**A search over the biaxial strain in the (001) plane for a target in-plane stress in Ba2HfRuO6 (P4/mmm)**

The question here is at which biaxial strain in the (001) plane the in-plane stress of Ba2HfRuO6 (P4/mmm) reaches −4.58 GPa, within 0.40 GPa. Calculations with SevenNet-0 in SevenNet answer it. One thing to be aware of is that the setting cannot be varied freely. Runs are possible at -1.6, -0.8, +0.8 and +1.6 % and at no other values.

At −0.8 %, the starting point, the result is −2.32 GPa. The current result is too high, and more stretching needs more tensile stress. Putting those two together, the next setting to try was −1.6 %. It gave −4.76 GPa.

This is close enough to the target of −4.58 GPa, and the search ends after two runs. To hit −4.58 GPa exactly, interpolation between the runs suggests a setting near −1.541 %.